At which biaxial strain in the (001) plane does the minimum direct gap of MgS (rock salt) come to 5.22 eV, within 0.02 eV? The search answers this with G0W0@PBE calculations in ABINIT. These calculations start from structures relaxed with PBEsol. Calculations are available only at -1.5, -0.75, 0, +0.75 and +1.5 %.

At 0 %, the first run gives 5.26 eV.

The value so far is above the target. The direction of change is not yet known. A second run at +0.75 % gives 5.15 eV.

The search ends without a match. The results for the adjacent settings 0 % and +0.75 % bracket the target of 5.22 eV. Both miss the tolerance. The nearer result is 5.26 eV, from 0 %. A straight line between them crosses the target at about +0.27 %.